# Setting the density of MnFe2 (Fmmm) by varying the biaxial strain in the (001) plane

This part of the report searches for the biaxial strain in the (001) plane that gives MnFe2 (Fmmm) a density of 8.41 g/cm³, within 0.04 g/cm³, based on calculations with PBE in SIESTA 5.4.2. Only the settings -4.5, -3, -1.5 and 0 % were available for the runs.

The first run, at 0 %, gives 8.17 g/cm³. It is known that stretching a crystal usually lowers its density. As the current value was too low, this pointed towards -3 %, and that run returned 8.52 g/cm³. A linear estimate from the last two runs puts the target near -2.1 %, so I chose the nearest available setting, -1.5 %, where the result is 8.33 g/cm³. Neither -3 % nor -1.5 % meets the tolerance, although the target of 8.41 g/cm³ lies between their results and the two settings are neighbours. The closest result is 8.33 g/cm³, from -1.5 %. Drawing a straight line between both results gives about -2.1 % for the target.